The aim is to find the pressure at which the maximum zone-centre phonon frequency without LO shift of Ga2TeSe (P-6m2) reaches 307.4 cm⁻¹, within 1.0 cm⁻¹. Calculations with PBE+D3(BJ) in VASP 6.6.1 are used to answer this. Runs can be performed at 0, 1, 2, 3 and 4 GPa, and at no settings in between.

The first run, at 0 GPa, gives 292.7 cm⁻¹. The opening run sat at one end of the available settings, and the value it produced was too low. The remaining candidates all lie on one side, so 1 GPa comes next. Its result is 297.6 cm⁻¹. A linear estimate from the last two results places the target near 3.0 GPa, so the next run is at 3 GPa, the closest available setting. It yields 307.5 cm⁻¹. That value is close enough to the target of 307.4 cm⁻¹, and no further runs are needed.